## Setting the mean nearest-neighbour distance of ZnSnAs2 (I-42d) with the pressure: a worked example

Here is our question. At which pressure does the mean nearest-neighbour distance of ZnSnAs2 (I-42d) reach 2.458 Å, within 0.004 Å? We answer it with PET-OMat-S calculations in UPET. Keep in mind that only a few settings are available. They are 0, 1.5, 3 and 6 GPa.

We begin at 0 GPa. The first run gives 2.540 Å. The current value is too high. Here the physics helps, since pressure usually brings the atoms closer together. The next setting is therefore 1.5 GPa. It gives 2.515 Å. From the last two runs, a linear estimate gives about 4.9 GPa. The nearest available setting is 6 GPa. It yields 2.458 Å. We have hit the target within the tolerance. The search is over.